Among 16 crystals that contain nitrogen, we look for a minimum direct gap of 0.6 eV within 0.1 eV. Candidates are run one after another, with PBEsol in GPAW 26.7.0. We already have the mean nearest-neighbour distance of every candidate from earlier calculations. The table shows them.

| candidate | mean nearest-neighbour distance (Å) |
|---|---|
| Ba2ZnN2 (I4/mmm) | 2.1369 |
| Al5BN6 (R3) | 1.7624 |
| HfGe5N8 (Pm) | 1.8593 |
| YScAl2N4 (P2/m) | 2.1422 |
| Cu2CN2 (I4/mmm) | 1.5837 |
| Rb2Ti2Ag2PN3 (Fmm2) | 2.2637 |
| B5P4N (Cm) | 1.8095 |
| GaAlN2 (R-3m) | 2.0618 |
| AlB5N6 (P3m1) | 1.5744 |
| ZnSiN2 (R-3m) | 1.9882 |
| Al5InN6 (R3) | 1.9160 |
| Rb2PNO6 (Pm) | 1.6643 |
| Sc2InN3 (C2/m) | 2.2306 |
| ScAl2InN4 (Pm) | 1.9465 |
| Hf5GeN8 (R-3m) | 2.0829 |
| ScAlN2 (Pmmn) | 2.0768 |

In crystals that contain nitrogen, a smaller minimum direct gap mostly goes with a larger mean nearest-neighbour distance, according to earlier results. This guides the search.

1. The search begins with Al5InN6. The result is 2.9 eV.
2. Above target. Rb2Ti2Ag2PN3 has a larger mean nearest-neighbour distance, 2.2637 Å, and gives 0.6 eV.

That matches 0.6 eV. The search ends after two runs.